For RuSi (CsCl type), the maximum zone-centre phonon frequency without LO shift depends on pressure. Which value gives 214.65 cm⁻¹, within 4.00 cm⁻¹? PW91 calculations in SIESTA decide. Only a limited set of settings is available. It consists of 0, 3, 6 and 12 GPa.

The first run, at 0 GPa, gives 200.16 cm⁻¹. The first run used the setting at one end of the range. Its result was too low. Only settings on one side remain, so 6 GPa comes next. It gives 224.86 cm⁻¹.

Next comes a linear estimate. The last two runs point to about 3.5 GPa. At 3 GPa, the closest setting, the result is 203.21 cm⁻¹. Between 3 GPa and 6 GPa lies the target, 214.65 cm⁻¹. These two settings are neighbours. Yet neither result is within the tolerance. The nearer one is 6 GPa, giving 224.86 cm⁻¹. Drawing a straight line between them, the target is reached at about 4.6 GPa.